To find out at which pressure the volume per atom of InFeCo2 (Heusler) equals 12.977 Å³ to within 0.040 Å³, a series of PBE calculations was run in GPAW 26.7.0. Only the settings 0, 3, 6 and 9 GPa were available for the runs.

The first run, at 0 GPa, gives 13.344 Å³. Physics gives a clear hint here: pressure lowers the volume per atom. With the value too high, the next setting to try was 3 GPa, and it produced 13.109 Å³. A linear estimate from the last two runs puts the target near 4.7 GPa, so I chose the nearest available setting, 6 GPa, where the result is 12.899 Å³. Neither 3 GPa nor 6 GPa meets the tolerance, although the target of 12.977 Å³ lies between their results and the two settings are neighbours. The closest result is 12.899 Å³, from 6 GPa. Drawing a straight line between both results gives about 4.9 GPa for the target.